# Screening bismuth-doped crystals by substitution energy

The task is to find, among 12 bismuth-doped crystals, a crystal whose substitution energy is 2.3 eV within 0.2 eV. The calculations use PBE in VASP 6.6.1. They are done one candidate at a time.

The distance to the site's neighbours of every candidate is known from earlier calculations. Here they are.

| candidate | crystal structure | defect | mean distance to neighbours (Å) |
|---|---|---|---|
| CdZnS2 | P-4m2 | Bi-doped, −1.5% biaxial strain in the (001) plane, cell of 32 atoms | 2.766 |
| Mg2TeS | Cm | Bi-doped, +2.4% biaxial strain in the (11-20) plane, cell of 32 atoms | 2.847 |
| SrMg2FeH8 | P-3m1 | Bi-doped, cell of 36 atoms | 2.383 |
| MgTe | wurtzite | Bi-doped, −0.5% biaxial strain in the (0001) plane, cell of 36 atoms | 2.892 |
| SrTiO3 | cubic perovskite | Bi-doped, cell of 40 atoms | 2.748 |
| Ge3N4 | I-43d | Bi-doped, cell of 28 atoms | 2.199 |
| SiGeSn2O8 | Pmmm | Bi-doped, cell of 48 atoms | 2.188 |
| TaNbVN3 | R3 | Bi-doped, cell of 24 atoms | 2.406 |
| Hf3TeS5 | – | Bi-doped, sheet, cell of 36 atoms | 3.095 |
| MgAlGaO4 | Imma | Bi-doped, cell of 28 atoms | 2.236 |
| ZnSe | I-4m2 | Bi-doped, −1% biaxial strain in the (001) plane, cell of 32 atoms | 2.645 |
| Li2AgSb | Cmcm | Bi-doped, cell of 32 atoms | 3.009 |

Earlier results on bismuth-doped crystals help here. Where the distance to the site's neighbours is larger, the substitution energy is mostly lower. The next candidate is chosen on this basis.

Starting with Bi-doped MgAlGaO4, we obtain 7.2 eV. Too high. The next choice is Bi-doped Li2AgSb, whose distance to the site's neighbours is larger, at 3.009 Å. Its result is 0.3 eV. Linear estimate from the last two results: distance to the site's neighbours about 2.785 Å. Closest remaining candidate Bi-doped CdZnS2 (2.766 Å) gives 2.6 eV. The linear estimate from the last two results is a distance to the site's neighbours of about 2.798 Å. Among the remaining candidates, Bi-doped Mg2TeS is nearest, with 2.847 Å. The result is 2.4 eV. This crystal is the one sought. The search took four runs.